This search concerns SnGeSiC (Pmm2): which pressure brings its Fermi velocity to 9.35 ×10⁵ m/s, within 0.05 ×10⁵ m/s? Each run is a calculation with TPSS in VASP 6.6.1. Structural relaxation had been carried out earlier with PBEsol, not with the method of these calculations. The runs are restricted to the settings 0, 5, 10 and 20 GPa. Intermediate values cannot be computed.

The initial run at 0 GPa gives a value of 8.34 ×10⁵ m/s.

The first value, obtained at the extreme setting, falls short of the target. Only one side is left open, and the next run, with 10 GPa, gives 8.99 ×10⁵ m/s.

The last two runs, joined by a straight line, point to about 15.5 GPa. At 20 GPa, the nearest setting available, the result is 9.32 ×10⁵ m/s.

This agrees with the target of 9.35 ×10⁵ m/s within the tolerance. The search stops.

A summary of the runs, in the sequence in which they were made, is given below.

| pressure (GPa) | mean Fermi velocity (×10⁵ m/s) |
|---|---|
| 0 | 8.34 |
| 10 | 8.99 |
| 20 | 9.32 |